A minimum direct gap of 1.01 eV, to within 0.03 eV, is sought among 8 crystals of space group R3m. One candidate at a time is calculated with MS2 in VASP. The crystal structures were relaxed beforehand with PBE+D3(BJ).

The candidates are listed below together with their known mean atomic mass.

\begin{tabular}{lr}
\hline
candidate & mean atomic mass (u) \\
\hline
ScSbTeSe2 & 90 \\
GaInSe2 & 86 \\
LuAgNF & 79 \\
BiSbTeSe2 & 123 \\
ZnPbSe2 & 108 \\
InTe & 121 \\
InSe & 97 \\
InS & 73 \\
\hline
\end{tabular}

For crystals of space group R3m, a smaller minimum direct gap has mostly been found together with a higher mean atomic mass in earlier results, and candidates are chosen on this basis.

The search is begun with InSe, for which 0.64 eV is obtained. Too low a value calls for a lower mean atomic mass, and InS, with 73 u, is calculated next, yielding 1.11 eV. A straight line through the last two results puts the target at a mean atomic mass of about 78 u. Of the candidates left, LuAgNF comes nearest, at 79 u. It gives 1.03 eV. The target, 1.01 eV, is met by this crystal, which is therefore the one sought.